**Finding the biaxial strain in the (111) plane at which AlN (rock salt) reaches a target minimum direct gap**

For AlN (rock salt), the aim is to find the biaxial strain in the (111) plane at which the minimum direct gap comes to 6.19 eV, within 0.06 eV, using r2SCAN calculations in VASP. Within this work, runs are possible at -1.6, -0.8, 0, +0.8 and +1.6 % and at no other settings.

A first run is made at -1.6 % and gives 6.97 eV.

A value that is too high at an end of the range leaves just one direction to go. So the search moves to -0.8 %. This run gives 6.80 eV.

Drawing a straight line through the last two results puts the target at about +2.07 %, so the next run is at +1.6 %, the nearest setting available. It gives 6.00 eV.

Linear estimation from the last two runs gives about +1.03 %. Of the available settings, +0.8 % lies nearest, and it yields 6.31 eV.

Between the neighbouring settings +0.8 % and +1.6 %, the results bracket the target of 6.19 eV without either falling inside the tolerance. The search therefore finds no suitable setting. Closest is +0.8 %, which gives 6.31 eV, and a straight line between the two results meets the target at about +1.11 %.